### Screening of crystals that contain indium for a given formation energy

This report covers a search among 13 crystals that contain indium for a formation energy of -0.6100 eV/atom within 0.0400 eV/atom. Each candidate is calculated separately with PBEsol in VASP.

The mean nearest-neighbour distance of each candidate is known from earlier calculations and is listed below.

\begin{tabular}{lr}
\hline
candidate & mean nearest-neighbour distance (Å) \\
\hline
In2PN (R-3m) & 2.481 \\
In3AsP2 (Cmc2\_1) & 2.559 \\
AlInAsN (R3m) & 2.144 \\
Ga2In3Sb5 (R3m) & 2.719 \\
ScAl5In2N8 (P2/m) & 2.079 \\
InCoAgPd3 (P3m1) & 2.645 \\
Na3InS2 (Pmmm) & 2.646 \\
AlGaIn2SeS3 (Pm) & 2.443 \\
Al2GaIn2As5 (R3m) & 2.488 \\
In5AgAu6 (P3m1) & 2.866 \\
Sc2Al3InN6 (Cm) & 2.080 \\
GaIn4As5 (R3m) & 2.579 \\
GaIn4Sb3As2 (Imm2) & 2.630 \\
\hline
\end{tabular}

Guiding rule, from earlier results for crystals that contain indium: the mean nearest-neighbour distance and the formation energy mostly rise together, so a larger mean nearest-neighbour distance points to a higher formation energy. Run 1: GaIn4Sb3As2, -0.1179 eV/atom. Since the result is above target, AlGaIn2SeS3 is chosen for its smaller mean nearest-neighbour distance of 2.443 Å. It gives -0.5883 eV/atom. The value agrees with -0.6100 eV/atom within tolerance, which identifies this crystal as the one being searched for.